### A target density among crystals that contain niobium

The aim is to find, among 11 crystals that contain niobium, a crystal whose density comes to 5.7 g/cm³ within 0.3 g/cm³. The density of one candidate at a time is calculated with PBEsol in GPAW. The following table lists the candidates together with their mean atomic masses, which were available beforehand.

| candidate | mean atomic mass (u) |
|---|---|
| Nb2W2Mo (Cm) | 129.9 |
| TiTa2Nb2C5 (R-3m) | 65.6 |
| NbWSiGe (Pmm2) | 94.4 |
| AgNbO3 (cubic perovskite) | 49.8 |
| Ba2LaNbO6 (P4/mmm) | 60.2 |
| NbCrN2 (P4/mmm) | 43.2 |
| TiNbH4 (R-3m) | 24.1 |
| TaNb2MoAs8 (Pm) | 88.5 |
| Nb3Au2TeS6 (P-62m) | 82.7 |
| Sr2NbRuO6 (P4/mmm) | 46.5 |
| NbAlOs2 (Heusler) | 125.1 |

Since earlier results for crystals that contain niobium show that those with a higher mean atomic mass mostly also have a higher density, the mean atomic mass served as a guide in choosing the next candidate.

1. For NbAlOs2, the first crystal tried, the result is 14.2 g/cm³.
2. The result is too high. A crystal with a lower mean atomic mass is chosen next, namely NbCrN2, with 43.2 u, and the calculation gives 7.5 g/cm³.
3. That result is too high, so the next candidate is a crystal with a lower mean atomic mass: TiNbH4, whose mean atomic mass is 24.1 u. It gives 5.5 g/cm³.

With this the search ended, since this crystal meets the target of 5.7 g/cm³, after three runs in total.